To identify which of 12 crystals of space group F-43m that contain oxygen had a density of 7.354 g/cm³ within 0.200 g/cm³, the candidates were calculated individually with PBEsol in GPAW 26.7.0. The candidates are listed below together with their mean atomic mass, which was known in advance.

```
candidate   mean atomic mass (u)
SiGeO4                     27.45
SrNbCrPbO6                 53.57
ZnWO4                      52.20
ZrTiO4                     33.85
SrCaFeBiO6                 48.85
SrFePbBiO6                 65.56
MgZnIr4O8                  70.47
KLaTiBiO6                  53.08
MgZnCo4O8                  32.39
SrHfMoO6                   50.89
MnIn4FeO8                  49.86
MgZnRh4O8                  44.95
```

Earlier results for crystals of space group F-43m that contain oxygen showed that those with a higher mean atomic mass mostly had a higher density, and this guided the choice of candidates.

The first candidate was ZrTiO4, whose density came out as 2.072 g/cm³. Being too low, the result led to the choice of SrFePbBiO6, a crystal with a higher mean atomic mass of 65.56 u, which yielded 8.106 g/cm³. As the value exceeded the target, the next candidate was SrNbCrPbO6, whose mean atomic mass was lower at 53.57 u. The result was 7.323 g/cm³. The crystal was therefore the one sought, and the search concluded.